Finding a prescribed formation energy within crystals of four elements

Using PBE in Quantum ESPRESSO, we calculate the formation energy of one candidate after another from 16 crystals of four elements until one comes within 0.10 eV/atom of −1.52 eV/atom. The table below lists the mean nearest-neighbour distance of each candidate, taken from earlier calculations.

```json
[
  {"candidate": "ZrTiVN3", "structure": "P-3m1", "mean nearest-neighbour distance (Å)": 2.14},
  {"candidate": "LaScAl2O6", "structure": "P3m1", "mean nearest-neighbour distance (Å)": 2.10},
  {"candidate": "LuYSi2O7", "structure": "C2/m", "mean nearest-neighbour distance (Å)": 1.75},
  {"candidate": "SiGeN2O", "structure": "P2_1", "mean nearest-neighbour distance (Å)": 1.71},
  {"candidate": "Na2ZnSiO4", "structure": "Pc", "mean nearest-neighbour distance (Å)": 1.86},
  {"candidate": "LiY3Cd2Pd2", "structure": "R-3m", "mean nearest-neighbour distance (Å)": 2.91},
  {"candidate": "AlCuIrRu", "structure": "P4mm", "mean nearest-neighbour distance (Å)": 2.56},
  {"candidate": "GeSnPbC", "structure": "Pmm2", "mean nearest-neighbour distance (Å)": 2.39},
  {"candidate": "Sr2TaInO6", "structure": "C2/m", "mean nearest-neighbour distance (Å)": 2.12},
  {"candidate": "NiPtRu6Si4", "structure": "Pm", "mean nearest-neighbour distance (Å)": 2.44},
  {"candidate": "Cs2CdHgF6", "structure": "Fm-3m", "mean nearest-neighbour distance (Å)": 2.47},
  {"candidate": "FeNi2PO6", "structure": "R3", "mean nearest-neighbour distance (Å)": 1.81},
  {"candidate": "Ga6Sb3As2P", "structure": "Pm", "mean nearest-neighbour distance (Å)": 2.51},
  {"candidate": "Sc2Al3InN6", "structure": "C2/m", "mean nearest-neighbour distance (Å)": 2.16},
  {"candidate": "VZn4AlO8", "structure": "P2/m", "mean nearest-neighbour distance (Å)": 1.90},
  {"candidate": "Na2ZnGeO4", "structure": "C2/m", "mean nearest-neighbour distance (Å)": 2.07}
]
```

Since earlier results for crystals of four elements show the formation energy mostly to be higher when the mean nearest-neighbour distance is larger, the candidates are chosen with this in mind.

The first candidate is LuYSi2O7, whose formation energy comes out as −3.24 eV/atom. Since the value falls short of the target, the next candidate should have a larger mean nearest-neighbour distance. This is GeSnPbC, at 2.39 Å, which yields 0.80 eV/atom. The last two results, taken on a straight line, point to a mean nearest-neighbour distance of about 2.02 Å. We therefore take Na2ZnGeO4, whose mean nearest-neighbour distance of 2.07 Å is nearest, and obtain −1.59 eV/atom. This crystal is therefore the one we were looking for, and no further candidates need checking.